For Si5GeC4 (I-4), we search for the share of Si replaced by Sn that yields a maximum zone-centre vibration frequency of 734 cm⁻¹ within 8 cm⁻¹, running PET-OMat-S+D3(BJ) calculations in UPET 0.3.1. Only the settings 40, 60, 80 and 100 % enter the calculations, so the answer must come from among them.

A first run at 80 % returns 679 cm⁻¹. The value lies below the target. One run alone does not reveal the direction, so we try 60 % next and obtain 732 cm⁻¹. With this result inside the tolerance, the search concludes.